The task is to find which of 11 crystals that contain gallium has a band gap of 1.35 eV, within 0.10 eV. The band gap is calculated for one candidate at a time with LDA in SIESTA.

The volume per atom of each candidate is known from earlier calculations and is listed below.

```
candidate   structure  volume per atom (Å³)
GaInS2            R3m                22.666
Ga4BiSbAsP         Cm                25.338
MnGaSe2Cl        P2/m                21.142
BeGa2O4        P2_1/m                11.021
Al3Ga2AsP4        R3m                20.574
Y3Sc2Ga3N8         Cm                12.234
GaAuS2           R-3m                19.449
MgZn2Ga2O6        R3m                10.850
GaIn5As2N4         Cm                17.998
GaAlN2         Pmn2_1                10.688
GaIn             R-3m                21.606
```

Within crystals that contain gallium, earlier results associate a larger volume per atom mostly with a smaller band gap, which guides the choice.

The first calculation, for Ga4BiSbAsP, gives 0.00 eV.

With the value too low, the next choice is GaAuS2, whose volume per atom of 19.449 Å³ is smaller. The calculation gives 0.46 eV.

This is below the target, so a crystal with a smaller volume per atom is taken next: GaIn5As2N4, with a volume per atom of 17.998 Å³. It gives 0.00 eV.

The value for GaIn5As2N4 runs counter to the rule of thumb and moves away from the target. Factors other than the volume per atom evidently contribute, and further candidates are examined. Since the value falls short of the target, the search moves to a smaller volume per atom and takes BeGa2O4 (11.021 Å³). Its result is 2.83 eV.

Since the value exceeds the target, the search moves to a larger volume per atom and takes Y3Sc2Ga3N8 (12.234 Å³). Its result is 1.39 eV.

The result agrees with the target of 1.35 eV within the tolerance, and this crystal is therefore the one that was sought.